We search 8 crystals of space group P-4m2 for a longitudinal speed of sound of 5.4 km/s, allowing a deviation of 0.1 km/s. The calculations, one candidate at a time, use PET-OMat-S in UPET. Below you find the mean atomic mass of each candidate, taken as known before the search starts.

```
candidate	mean atomic mass (u)
ZrHf2WO8	63
NbSiC2	36
TiV3Mo8	81
TiV3W8	139
Zn2TeSe	84
Li2Ga2SiGe	42
Ni2BiBr	102
TiV3Cr8	51
```

The choice of candidates is guided by earlier results for crystals of space group P-4m2, in which a higher mean atomic mass mostly comes with a lower longitudinal speed of sound.

Our first choice is TiV3W8. Its longitudinal speed of sound is 4.8 km/s. Because the value is below the target, we look for a lower mean atomic mass and take Ni2BiBr (102 u). Its result is 3.0 km/s. The rule of thumb fails for Ni2BiBr, whose result lies further from the target than before. The mean atomic mass alone does not settle the matter, and we carry on. Since we are below the target, the next candidate should have a lower mean atomic mass. We choose Li2Ga2SiGe, whose mean atomic mass is 42 u, and get 5.4 km/s. This is the crystal we wanted, found after three runs.